Target: a density of 4.051 g/cm³, within 0.100 g/cm³, among 12 crystals that contain phosphorus. Each candidate is calculated in turn with r2SCAN in VASP.

Listed below is the mean atomic mass of each candidate, known beforehand.

| candidate | mean atomic mass (u) |
|---|---|
| MgGeP2 (P3m1) | 39.7 |
| AlGaIn2As2P2 (Cmm2) | 67.3 |
| Al4PN3 (P-43m) | 22.6 |
| Al4PN3 (Cm) | 22.6 |
| Mg2VGaP4 (I-4) | 36.6 |
| Mg2ZnSi2GeP6 (Cm) | 35.7 |
| Al4Tl4SbAs3P4 (P3m1) | 87.2 |
| Ga5As2P2N (R3m) | 57.4 |
| Ta3Nb3AsP5 (Cm) | 87.6 |
| AlGa2SbP4 (Amm2) | 51.5 |
| Ga5SbAs2P2 (Imm2) | 68.2 |
| B6P (R-3m) | 13.7 |

The choice was guided by earlier results for crystals that contain phosphorus: where the mean atomic mass is higher, the density is mostly higher as well.

The search starts with Ga5As2P2N, for which a density of 4.913 g/cm³ is obtained.

The value lies above the target. A lower mean atomic mass is therefore sought, and MgGeP2, at 39.7 u, gives 2.935 g/cm³.

A linear estimate from the last two results places the target near a mean atomic mass of 49.7 u. The closest remaining candidate, AlGa2SbP4 at 51.5 u, gives 4.001 g/cm³.

This crystal is the one sought, and the search ends.